The mean nearest-neighbour distance of ZrTi3N4 (C2/m) is to be brought to 2.1385 Å, within 0.0010 Å, by adjusting the biaxial strain in the (010) plane. Each run is a PBE calculation in VASP 6.6.1. The available runs are limited to the settings 0, +1, +2 and +3 %.

The first calculation, at 0 %, yields 2.1168 Å. The value so far is too low. Since stretching a crystal usually moves its atoms apart, the next setting is +1 %, which gives 2.1259 Å. Linear estimation from the last two runs suggests +2.4 %. Taking the nearest available setting, +2 %, one obtains 2.1330 Å. The straight line through the two most recent results meets the target at about +2.8 %. The nearest possible setting is +3 %, and it gives 2.1391 Å. That result lies within the tolerance, and the search is complete.

The following table gives every run, in the sequence in which it was performed.

| strain (%) | mean nearest-neighbour distance (Å) |
|---|---|
| 0 | 2.1168 |
| 1 | 2.1259 |
| 2 | 2.1330 |
| 3 | 2.1391 |